The task here is to find, among 11 crystals of three elements, a crystal whose longitudinal speed of sound is 9.489 km/s within 0.200 km/s. Each candidate is calculated in turn with PET-OMat-S in UPET 0.3.1.

The known values of the mean atomic mass for all candidates are collected in the table below.

```json
[
  {"candidate": "In3AsP2", "structure": "Cc", "mean atomic mass (u)": 80.2},
  {"candidate": "Al2GaN3", "structure": "I4/mmm", "mean atomic mass (u)": 27.6},
  {"candidate": "Ta2AlC", "structure": "R3m", "mean atomic mass (u)": 100.2},
  {"candidate": "CoPdSi2", "structure": "Pmc2_1", "mean atomic mass (u)": 55.4},
  {"candidate": "CoRuSi4", "structure": "P4/mmm", "mean atomic mass (u)": 45.4},
  {"candidate": "B4PN3", "structure": "Cm", "mean atomic mass (u)": 14.5},
  {"candidate": "Al4AsP3", "structure": "Pm-3m", "mean atomic mass (u)": 34.5},
  {"candidate": "LiAu2H6", "structure": "P321", "mean atomic mass (u)": 45.2},
  {"candidate": "SiGe2Pb", "structure": "P-4m2", "mean atomic mass (u)": 95.1},
  {"candidate": "Ta2NbRu3", "structure": "P4/mmm", "mean atomic mass (u)": 126.3},
  {"candidate": "CdFe6Si", "structure": "R-3m", "mean atomic mass (u)": 59.4}
]
```

We know from earlier results that, within crystals of three elements, a higher mean atomic mass usually comes with a lower longitudinal speed of sound, and we let this guide the choice. We begin with Ta2NbRu3, whose longitudinal speed of sound comes out at 4.957 km/s. We are below the target, so a crystal with a lower mean atomic mass comes next. For In3AsP2, with 80.2 u, the value is 4.396 km/s. With In3AsP2 the value moves away from the target, which shows that the mean atomic mass is not the only factor. We carry on with the search. To raise the value, the next candidate is Al2GaN3, with a lower mean atomic mass, namely 27.6 u. Its result is 9.612 km/s. This value lies within the tolerance of the target, so this crystal is the one we were looking for.